### Finding a crystal with a given mean nearest-neighbour distance among crystals of space group P4/mmm that contain tin

Exercise: which of 12 crystals of space group P4/mmm that contain tin has a mean nearest-neighbour distance of 3.2716 Å, within 0.0500 Å? The mean nearest-neighbour distance is calculated with revTPSS in VASP, one candidate at a time.

Each candidate comes with a known mean atomic mass, shown in the table.

| candidate | mean atomic mass (u) |
|---|---|
| CaCdSn2 | 97.5 |
| Sn2SeS | 87.1 |
| SnPbSe2 | 121.0 |
| MgSnSe2 | 75.2 |
| Ti2Fe4SnC | 56.2 |
| BaAl2SnO6 | 40.6 |
| HfSn3O6 | 63.1 |
| NaSnBi2 | 139.9 |
| SnPbTeS | 121.4 |
| CaSn2Pb | 121.2 |
| PbSnS2 | 97.5 |
| TiSnPb2O6 | 67.7 |

For crystals of space group P4/mmm that contain tin, earlier results link the two properties: a higher mean atomic mass mostly comes with a larger mean nearest-neighbour distance. This tells us which candidate to try.

For Sn2SeS, the first candidate, we get 2.9472 Å. The value falls short of the target. Next is CaCdSn2, with a higher mean atomic mass, namely 97.5 u. The calculation gives 3.2501 Å. This crystal meets the target of 3.2716 Å. We stop after two runs.